**Adjusting biaxial strain in the (001) plane to reach a chosen volume per atom for Ca3PbF8 (Pm-3m)**

The question is at what biaxial strain in the (001) plane the volume per atom of Ca3PbF8 (Pm-3m) reaches 14.08 Å³, to within 0.02 Å³. It is answered by calculations with PET-OMAD-S in UPET. For reference, the available settings are -0.8, 0, +0.8 and +1.6 %, and no others.

We begin at 0 %, which gives 14.23 Å³. Current result too high. Physically, stretching a crystal usually gives it more volume. That points towards -0.8 %, which returns 14.09 Å³. Inside the tolerance, so no further runs are needed. Two runs in all.